Using PET-MAD-S 1.6 in UPET 0.3.1, we search for the pressure at which the mean nearest-neighbour distance of KHf2InO6 (P4/mmm) equals 2.161 Å, give or take 0.001 Å. Since calculations could be done at 0, 2.5, 5 and 7.5 GPa only, the question must be answered among these values.

We begin at 2.5 GPa and obtain 2.179 Å. With the value too high, the relevant fact is that pressure usually brings the atoms closer together. Accordingly the next run uses 5 GPa, giving 2.169 Å. A straight line through the last two runs reaches the target at about 7.0 GPa. The nearest available setting is 7.5 GPa, which gives 2.161 Å. Since this is within the tolerance of the target value, the search is complete after three runs.